# The band gap of LuGa3O6 (Cm) versus the biaxial strain in the (010) plane, and where it meets the target

Which biaxial strain in the (010) plane brings the band gap of LuGa3O6 (Cm) to 2.310 eV, give or take 0.010 eV? The calculations below, done with PBE in VASP 6.6.1, settle it. As for the grid, it covers -1.2, 0, +1.2 and +2.4 % and nothing in between, since no other settings could be run.

The first run, at +1.2 %, gives 2.158 eV. To see which way to go from a value that is too low, a second run at 0 % is needed. It gives 2.249 eV.

The last two results, joined by a straight line, hit the target at roughly −0.8 %. So next is −1.2 %, giving 2.305 eV. Done: −1.2 % gives 2.305 eV, close enough to 2.310 eV, after three runs.